## Finding the pressure that gives GaInSe2 (R3m) a chosen maximum zone-centre phonon frequency without LO shift

We seek the pressure at which GaInSe2 (R3m) has a maximum zone-centre phonon frequency without LO shift of 286.0 cm⁻¹, to within 1.0 cm⁻¹, and we use r2SCAN+D3(BJ) in the unnamed plane-wave code to find it. The calculations cover only the settings 0, 2, 4 and 6 GPa.

The search opens with a run at 0 GPa. It yields 269.9 cm⁻¹.

An extreme setting starts the search, and its result falls short of the target. This leaves candidates on one side only. Among them, 2 GPa comes next and gives 278.6 cm⁻¹.

From a linear estimate through the last two points, the target lies at about 3.7 GPa. At 4 GPa, the closest available setting, the calculation gives 286.5 cm⁻¹.

The value falls within the tolerance, which concludes the search.

The table below collects the runs just described and keeps the order in which they were carried out.

\begin{tabular}{lr}
\hline
pressure (GPa) & max. phonon at Γ, no LO shift (cm⁻¹) \\
\hline
0 & 269.9 \\
2 & 278.6 \\
4 & 286.5 \\
\hline
\end{tabular}